This section follows a search for the share of Sr replaced by Ca at which the maximum zone-centre vibration frequency of Sr2ZnWO6 (P2_1/c) equals 813.6 cm⁻¹ within 0.5 cm⁻¹, using PET-OMAD-S in UPET. We cannot choose the setting freely, because runs are possible only at 25, 50, 75 and 100 %.

At 50 %, the starting point, the result is 809.4 cm⁻¹.

The result is too low, but from one point we cannot yet see the direction. A second run at 75 % gives 807.0 cm⁻¹.

A straight line through the last two runs reaches the target at about 6 %. The nearest setting available is 25 %, which gives 813.7 cm⁻¹.

This is within the tolerance of the target, so the search ends here.